This search covers 13 crystals that contain aluminium and targets a transverse speed of sound of 2.78 km/s within 0.08 km/s. The transverse speed of sound is calculated for each candidate in turn, with SevenNet-l3i5 in SevenNet.

The table below gives the known mean atomic mass of every candidate.

```
candidate    structure  mean atomic mass (u)
NbAlMoC          P-6m2                 56.96
AlGaCu2O4         P2/c                 35.97
AlGa3In2Sb6       P3m1                 99.70
LuYAl2O6        P2_1/c                 41.38
Al3GaSb2As2       Pmm2                 68.00
AlGaIn2Sb4         R3m                101.67
Na6ZnAlSn         C2/m                 38.78
Ti2TaNbAl12       Pmmm                 43.34
NbAlPb2O6        Fm-3m                 63.03
AlGa3In2P6        P3m1                 54.30
Al4AsP3          P-4m2                 34.47
AlCuO2            R-3m                 30.63
AlInCu2Te4         I-4                 97.41
```

Earlier results for crystals that contain aluminium show that those with a higher mean atomic mass mostly have a lower transverse speed of sound, which guides our choice among them. The first result, for AlGaIn2Sb4, is 1.70 km/s. The value is too low, and Al3GaSb2As2, having a lower mean atomic mass of 68.00 u, is therefore examined. It gives 2.36 km/s. Fitting a straight line to the last two results gives a mean atomic mass near 46.57 u. Running Ti2TaNbAl12, at 43.34 u, yields 2.81 km/s. This is the crystal we were after, which completes the search.